This search covers 13 crystals of space group P2/m. It looks for a formation energy of -0.839 eV/atom, within 0.100 eV/atom. Each run is an r2SCAN calculation in VASP 6.6.1 for a single candidate. The table lists the known mean atomic mass of each candidate.

| candidate | mean atomic mass (u) |
|---|---|
| TaW3Si8 | 79.76 |
| CuAu3Sn2Sb2 | 141.92 |
| Zr2HfTiO8 | 44.73 |
| Sn6Te5Se | 119.10 |
| NbW3Si8 | 72.43 |
| HfTaNb2N4 | 75.16 |
| VW3Si8 | 68.93 |
| Y6ScInN8 | 50.33 |
| Hf3GeO8 | 61.34 |
| PtSnS4 | 73.67 |
| SrZn2N2 | 49.28 |
| Y2Sc2AlInAs6 | 71.59 |
| Hg6Te5Se | 160.04 |

Among crystals of space group P2/m, a higher mean atomic mass mostly goes with a higher formation energy. Earlier results show this. The search uses it as a guide. First, CuAu3Sn2Sb2 is tried. Its formation energy is -0.049 eV/atom. Since the value is too high, Sn6Te5Se follows. Its mean atomic mass of 119.10 u is lower. The calculation gives -0.281 eV/atom. The target should lie near a mean atomic mass of 64.21 u, by a straight line through the last two results. Hf3GeO8 has 61.34 u, the nearest value left. The calculation gives -3.340 eV/atom. Too low. The next pick is TaW3Si8, whose mean atomic mass is higher, at 79.76 u. It gives -0.314 eV/atom. Linear estimate: mean atomic mass of about 76.56 u. Nearest remaining candidate: HfTaNb2N4, at 75.16 u. Result: -1.345 eV/atom. Outcome: no crystal found. Range expected for the mean atomic mass: 75.16 u to 79.76 u. This range follows from the results so far and the search rule. No untried candidate lies within it. Closest result: -1.345 eV/atom, obtained for HfTaNb2N4. Runs made in total: five runs.